**Tuning the lattice parameter a of GaAs (zinc blende) by share of Ga replaced by Al**

Search for the share of Ga replaced by Al that brings the lattice parameter a of GaAs (zinc blende) to 5.7689 Å, within 0.0020 Å. The values are calculated with PBE in GPAW. The set of possible settings is fixed. It consists of 0, 25, 50, 75 and 100 %.

First run: 50 %, giving 5.7518 Å. Too low. A single run cannot tell which way to go. The next run is at 25 %: 5.7600 Å.

The step was in the right direction. It was too small. At 0 % the value is 5.7678 Å. The target was 5.7689 Å. This result is within the tolerance, so the search ends.

The runs described so far are listed below in order.

```
share replaced (%)   a (Å)
50                  5.7518
25                  5.7600
0                   5.7678
```